At what pressure does Ge6Te3Se2S (C2/m) have a lattice parameter b of 4.0057 Å, within 0.0010 Å? PBEsol runs in VASP are used to find out. Runs are possible only at 0, 0.5, 1 and 1.5 GPa.

A first calculation at 0 GPa returns 4.0352 Å. Current value: too high. It is known that pressure usually shortens the lattice parameters. Accordingly, 1 GPa comes next and gives 4.0147 Å. Drawing a straight line through the last two results puts the target at about 1.44 GPa. The run at 1.5 GPa, the nearest setting, gives 4.0054 Å. Here the search ends, since the result is within the tolerance.

All runs described above are listed below in the order they were made.

| pressure (GPa) | b (Å) |
|---|---|
| 0 | 4.0352 |
| 1 | 4.0147 |
| 1.5 | 4.0054 |